Runs with PET-OMat-S in UPET 0.3.1 are used to locate the biaxial strain in the (001) plane at which the density of Co3SiGe (Cmcm) equals 7.73 g/cm³, within 0.01 g/cm³. Settings that can be run are limited to -2.4, -1.6, -0.8 and 0 %.

At 0 % the first run gives 7.65 g/cm³. So far the value is too low. The next run uses -1.6 %, chosen because stretching a crystal usually lowers its density. It gives 7.80 g/cm³.

The last two runs, joined by a straight line, put the target near -0.85 %. At -0.8 %, the nearest setting, the result is 7.73 g/cm³. The target was 7.73 g/cm³, and this result is within tolerance. Done.